Sought here is the strain along [001] under uniaxial stress that gives C (diamond) a transverse speed of sound of 12.29 km/s within 0.01 km/s. The values come from PBEsol in Quantum ESPRESSO. Sampling is restricted to -3, -2, -1 and 0 %, with nothing in between.

With 0 % as the starting point, the value is 12.20 km/s.
A first run at the outermost setting fell short, giving a value that was too low. Settings on the opposite side are all that remain. At -2 %, the result is 12.26 km/s.
From the last two results, a straight line suggests roughly -3.0 %. The nearest choice is -3 %, which gives 12.29 km/s.
This falls within the tolerance, so the search for 12.29 km/s ends with three runs.